**Which of the crystals that contain cobalt has the wanted density of states near the Fermi level**

Using PW91 in SIESTA, we calculate the density of states near the Fermi level of 9 crystals that contain cobalt one at a time until one lies within 0.030 states/eV per atom of 1.288 states/eV per atom. All structures had been relaxed beforehand with PBE. For guidance we use the mean atomic mass, which is known for all candidates:

```
candidate,mean atomic mass (u)
TiAl2Co (P4/mmm),40.19
TiMnCo2 (Heusler),55.17
Mn6CoIrN2 (Fm-3m),60.88
Fe2Co3Au3 (Pmmm),109.92
ZnCo3C (Pm-3m),50.84
Zr4CoAu (I422),103.47
CoRu (P2/m),80.00
Co3Ag (I4/mmm),71.17
Co3NiSi3Ge (R3),49.05
```

The search is guided by earlier results for crystals that contain cobalt: where the mean atomic mass is higher, the density of states near the Fermi level is mostly higher too. We start with Co3NiSi3Ge and obtain a density of states near the Fermi level of 0.408 states/eV per atom. This is too low, so the next candidate has a higher mean atomic mass: Zr4CoAu, with 103.47 u. It gives 1.300 states/eV per atom. The search ends with this crystal, which meets the target after two runs.